Selection by longitudinal speed of sound within a set of crystals that contain oxygen

The question is which of 11 crystals that contain oxygen has a longitudinal speed of sound of 4.3 km/s, within 0.1 km/s. The longitudinal speed of sound is calculated one candidate at a time with MACE-MPA-0 in MACE 0.3.16. The known mean atomic mass of each candidate is given in the following table.

| candidate | mean atomic mass (u) |
|---|---|
| ScCuSeO (Pmm2) | 50.87 |
| Mg5HgO6 (P2/m) | 34.84 |
| YGaCu2O4 (P-3m1) | 43.71 |
| Mg4Ta2O9 (P3c1) | 40.21 |
| GaInCu2O4 (P-3m1) | 46.95 |
| HfV2O6 (P-3m1) | 41.82 |
| Ba4CaO5 (I4/m) | 66.94 |
| ZrNbPb2O6 (I4mm) | 69.45 |
| Sc2Sn2O7 (C2/m) | 39.94 |
| BaZrSeO2 (P4/mmm) | 67.90 |
| MgScGaO4 (R3m) | 29.00 |

For crystals that contain oxygen, earlier results link the mean atomic mass and the longitudinal speed of sound. Where the mean atomic mass is higher, the longitudinal speed of sound is mostly lower. This guides the selection.

1. We start with Mg4Ta2O9. The calculation gives 6.6 km/s.
2. Too high, so we move to a higher mean atomic mass. The candidate is BaZrSeO2, at 67.90 u. The calculation yields 5.3 km/s.
3. The result exceeds the target. So we choose ZrNbPb2O6, whose mean atomic mass is higher at 69.45 u. Its result is 4.3 km/s.

The tolerance is met by this crystal. The search took three runs in total.